## Tuning the mean nearest-neighbour distance of NiPdSiGe (Pmn2_1) by biaxial strain in the (001) plane

The question is which biaxial strain in the (001) plane gives NiPdSiGe (Pmn2_1) a mean nearest-neighbour distance of 2.394 Å, within 0.001 Å. It was answered by calculations with TPSS in VASP 6.6.1. Bear in mind that we can only look at 0, +1.5, +3 and +4.5 %, since those are the settings for which runs can be done here.

A first calculation at 0 % yields 2.375 Å. The value so far is too low. Since stretching a crystal usually moves its atoms apart, the next setting to try is +1.5 %, which gives 2.383 Å. From the last two runs, a linear estimate places the target at about +3.6 %. At +3 %, the closest available setting, the result is 2.391 Å. Still short of the target, though in the right direction. A run further along, at +4.5 %, yields 2.396 Å. No setting reaches the target within the tolerance. The target of 2.394 Å lies between the results for +3 % and +4.5 %, which are neighbours, but neither is close enough. The nearer one is +4.5 %, with 2.396 Å. A straight line between the two results would hit the target at about +3.9 %.